At which biaxial strain in the (010) plane does the density of LaLuTaNbO8 (P2) reach 7.769 g/cm³, within 0.010 g/cm³? I answer this with r2SCAN calculations in VASP 6.6.1. You can choose among -2, -1, 0, +1 and +2 %, since these are the settings at which runs can be done.

My first run, at 0 %, gives 7.698 g/cm³.

The value so far is too low. Since stretching a crystal usually lowers its density, I know which side to search on, and I try -2 % next. It gives 7.847 g/cm³.

I fit a straight line to the last two runs and read off about -1.0 %. The run at -1 %, the nearest available setting, gives 7.772 g/cm³.

That is close enough to 7.769 g/cm³, and the search ends.